The question here is at which biaxial strain in the (001) plane the band gap of GaAl3N4 (Cm) reaches 4.79 eV, within 0.01 eV. We answer it with HSE06@PBE calculations in GPAW. These calculations use structures that were relaxed with a different method, PBEsol. The list of possible settings is short: -1, -0.5, 0, +0.5 and +1 %. Nothing outside that list can be run.

First we try 0 %. The result is 4.85 eV. The value is above the target, and one point doesn't show us the direction. A second run at +0.5 % gives 4.79 eV. That falls within the tolerance, so we are done.